The task is to find which of 9 single layers that contain selenium has an effective hole mass of 0.70 mₑ, within 0.07 mₑ. The effective hole mass is calculated with rev-vdW-DF2 in Quantum ESPRESSO 7.5, one candidate at a time.

The following table gives, for each candidate, the band gap obtained in earlier calculations.

```
candidate,band gap (eV)
PdSeO3,1.091
AlIn2Se3,1.845
CdPSe3,1.287
Sb4Se3S3,0.989
AgBiP2Se6,1.378
W2TeSe3,1.448
MoSe2,1.511
HfPtSe2S2,0.519
ZnSnSeS,1.761
```

The choice is guided by what earlier results show for single layers that contain selenium: a larger band gap usually comes with a larger effective hole mass.

Starting with CdPSe3, we find an effective hole mass of 0.52 mₑ.

Too low. Following the rule of thumb, we choose W2TeSe3, whose band gap of 1.448 eV is larger, and find 0.48 mₑ.

Contrary to the rule of thumb, W2TeSe3 lies further from the target. Evidently the band gap is not the whole story, and we continue. Since the value is too low, the next candidate is MoSe2, with a larger band gap of 1.511 eV. Its result is 0.66 mₑ.

The result meets the target of 0.70 mₑ within the tolerance, and this crystal is the one sought.